Goal: find the share of S replaced by Te that brings the bulk modulus of Mg2ZnHgS4 (I-42m) to 63.2 GPa within 1.0 GPa, using PBEsol calculations in the unnamed code. For this check, calculations are possible at 0, 25, 50, 75 and 100 % only, and I cannot add intermediate settings.

At 75 % the result is 44.2 GPa.

Too low. A single run gives no direction, so I added a run at 50 % and got 48.0 GPa.

That step went the right way but not far enough, so I moved on to 25 %. It gives 55.2 GPa.

Closer, but still short of the target. Going further, to 0 %, gives 62.8 GPa.

That meets the target within tolerance. I ended the search after four runs.